The task: find the strain along [100] under uniaxial stress at which Al2SiO5 (P-1) has an effective hole mass of 2.511 mₑ, to within 0.008 mₑ. We compute with r2SCAN+D4 in VASP. Before these calculations, r2SCAN relaxes the crystal structures. Runs are possible at -2.4, -1.6, -0.8 and 0 %, and at no other setting.

The search begins at -0.8 %, which gives 2.445 mₑ. This falls short of the target, and one point cannot tell the direction. A second run at -1.6 % gives 2.507 mₑ. With this run the target 2.511 mₑ is met within the tolerance. The search is complete after two runs.